At which share of Al replaced by Ga does the volume per atom of YAl2N3 (Cmc2_1) come to 12.350 Å³, within 0.040 Å³? The search answers this with PBEsol calculations in VASP. Calculations are available only at 0, 25, 50, 75 and 100 %.

At 50 %, the first run gives 12.722 Å³.

The result is too high. A single run cannot show the direction. The next run is at 0 %, and it gives 12.362 Å³. The target of 12.350 Å³ is reached within the tolerance. The search ends after two runs.